For AlP (zinc blende), I searched for the biaxial strain in the (001) plane that brings the minimum direct gap to 3.142 eV ± 0.020 eV. All runs used PBEsol in ABINIT. Only the settings -2, -1, 0, +1 and +2 % are open to me for calculations.

At +1 %, the first result was 2.989 eV. With the value too low and only one run done, I chose +2 % as a probe. It gave 2.848 eV. A straight line through the last two runs reaches the target at about -0.1 %. The nearest available setting is 0 %, which gave 3.132 eV. The result lies within the tolerance of the target, so no further runs are needed.

Below I list the complete set of runs described so far, ordered as they were made.

| strain (%) | minimum direct gap (eV) |
|---|---|
| 1 | 2.989 |
| 2 | 2.848 |
| 0 | 3.132 |